Calculations with PET-MAD-S 1.6 in UPET determine the Debye temperature of 9 crystals of space group Pa-3, one at a time, until one comes to 157 K, within 20 K. For each candidate, the mean nearest-neighbour distance is known from earlier calculations:

```json
[
  {"candidate": "PtTe2", "mean nearest-neighbour distance (Å)": 2.766},
  {"candidate": "PtP2", "mean nearest-neighbour distance (Å)": 2.255},
  {"candidate": "NiP2", "mean nearest-neighbour distance (Å)": 2.213},
  {"candidate": "FeS2", "mean nearest-neighbour distance (Å)": 2.187},
  {"candidate": "NiTe2", "mean nearest-neighbour distance (Å)": 2.644},
  {"candidate": "PdP2", "mean nearest-neighbour distance (Å)": 2.254},
  {"candidate": "RuS2", "mean nearest-neighbour distance (Å)": 2.251},
  {"candidate": "ZnS2", "mean nearest-neighbour distance (Å)": 2.222},
  {"candidate": "CdS2", "mean nearest-neighbour distance (Å)": 2.292}
]
```

The choice among crystals of space group Pa-3 is guided by earlier results. Within crystals of space group Pa-3, a larger mean nearest-neighbour distance mostly comes with a lower Debye temperature.

The first candidate is CdS2, with a Debye temperature of 292 K. Since the value is above the target, NiTe2 is chosen for its larger mean nearest-neighbour distance of 2.644 Å. Its result is 246 K. The result exceeds the target. PtTe2, whose mean nearest-neighbour distance is larger at 2.766 Å, follows and gives 112 K. Closest result: PtTe2, with 112 K. According to the results and the search rule, the wanted mean nearest-neighbour distance lies between 2.644 Å and 2.766 Å. None of the untried candidates has a value there.